Which of 11 crystals of space group P6_3/mmc that contain boron has a density of states near the Fermi level of 0.11 states/eV per atom, within 0.02 states/eV per atom? The density of states near the Fermi level is calculated for one candidate at a time with r2SCAN in VASP. Values of the mean nearest-neighbour distance are already available for all candidates from earlier calculations and are summarized in the following table.

| candidate | mean nearest-neighbour distance (Å) |
|---|---|
| LiB | 1.934 |
| Nb2BAs | 2.386 |
| Zr2InB | 2.592 |
| Ti2GaB | 2.357 |
| RuB2 | 1.962 |
| Ru2B3 | 2.051 |
| PtB | 1.980 |
| ReB2 | 1.958 |
| MgB | 2.060 |
| WB2 | 1.937 |
| Cr2AlB | 2.157 |

Earlier results for crystals of space group P6_3/mmc that contain boron show a tendency for the density of states near the Fermi level to be higher when the mean nearest-neighbour distance is larger. This is used to guide the selection.

The first candidate is MgB, with a density of states near the Fermi level of 0.22 states/eV per atom.

The result lies above the target. Moving to a smaller mean nearest-neighbour distance, we calculate WB2 (mean nearest-neighbour distance 1.937 Å) and find 0.12 states/eV per atom.

This crystal is therefore the one that was sought, and the search ends after two runs.